## Screening crystals of two elements by density

Which of 9 crystals of two elements reaches a density of 3.45 g/cm³, within 0.10 g/cm³, is settled by calculation. With PBE0 in the unnamed code, the candidates are treated one at a time.

The mean atomic mass is already known for all candidates. It is listed in the following table.

| candidate | mean atomic mass (u) |
|---|---|
| CaSe (CsCl type) | 59.5 |
| SrTe (rock salt) | 107.6 |
| MgTe (wurtzite) | 76.0 |
| NaH (P6_3/mmc) | 12.0 |
| PbSe (zinc blende) | 143.1 |
| GeS2 (P4_2/nmc) | 45.6 |
| MgO (WC type) | 20.2 |
| SnO (CsCl type) | 67.4 |
| YSb (rock salt) | 105.3 |

Earlier results for crystals of two elements show that those with a higher mean atomic mass mostly have a higher density. This guides the choice of the next candidate.

Starting with MgTe, we find a density of 3.73 g/cm³. Since the value is too high, the next candidate is SnO, with a lower mean atomic mass of 67.4 u. Its result is 7.55 g/cm³. With SnO the value moved the wrong way. The mean atomic mass guides the search, but it does not decide everything, and we carry on. To bring the value down, we move to a lower mean atomic mass and take NaH, at 12.0 u. The calculation gives 1.22 g/cm³. A straight line through the last two points meets the target at a mean atomic mass of about 31.5 u. The nearest candidate left, MgO with 20.2 u, gives 3.48 g/cm³. MgO meets the target with 3.48 g/cm³, after four runs.